Which thickness of a film with (110) faces gives LaSO (Cmce) a minimum direct gap of 3.2 eV, within 0.1 eV? Runs with HSE06+D3(BJ) in the unnamed plane-wave code settle it. Structures had been relaxed with r2SCAN before these calculations. Calculations can be done at 5.4, 8, 10.7 and 13.4 Å and at no other setting.

The first run, at 10.7 Å, gives 2.9 eV. This falls short of the target. To find the direction, a second run is made at 8 Å. The result is 3.0 eV.

The last step moved toward the target but fell short. A run further on, at 5.4 Å, gives 3.2 eV. That result is close enough to 3.2 eV. The search stops after three runs.